Searching crystals that contain mercury for a target effective hole mass

In this example we had 11 crystals that contain mercury and wanted to find one with an effective hole mass of 0.45 mₑ, within 0.03 mₑ. We calculated the effective hole mass with r2SCAN in VASP 6.6.1, one candidate at a time. The following table shows the band gap for each candidate, taken from earlier calculations.

| candidate | structure | band gap (eV) |
|---|---|---|
| Cd4HgTe2Se3 | Cm | 0.552 |
| MgHgS2 | P-4m2 | 1.515 |
| Zn5HgTe6 | Pm | 1.193 |
| ZnBeHgTe3 | Cm | 1.347 |
| Zn2BeHg3S6 | Cm | 0.907 |
| Zn2HgS3 | P3m1 | 0.748 |
| Al2Hg3S6 | R3 | 1.501 |
| Cd3HgTe3Se | Cm | 0.438 |
| Zn4Hg2Te4SeS | C2 | 0.638 |
| AgHgAsS3 | Cc | 1.492 |
| MgHgS2 | R-3m | 1.874 |

From earlier results we knew that, for crystals that contain mercury, the effective hole mass mostly rose with the band gap. So when we needed a larger effective hole mass, we looked at candidates with a larger band gap.

We started with Cd3HgTe3Se. Its effective hole mass was 0.17 mₑ. The last value was too low, so we looked for a larger band gap. With 0.907 eV, Zn2BeHg3S6 fit, and it gave 0.35 mₑ. From a linear estimate through the last two points, the target lay near a band gap of 1.168 eV. The nearest candidate left was Zn5HgTe6, with 1.193 eV. Its result was 0.22 mₑ. The calculation for Zn5HgTe6 moved away from the target. This went against the rule of thumb, so the band gap did not tell the whole story. The search continued. We were below the target. Following the rule of thumb, we tried MgHgS2 (P-4m2), whose band gap of 1.515 eV is larger. The result was 0.42 mₑ. This was the crystal we had been looking for, so the search stopped here.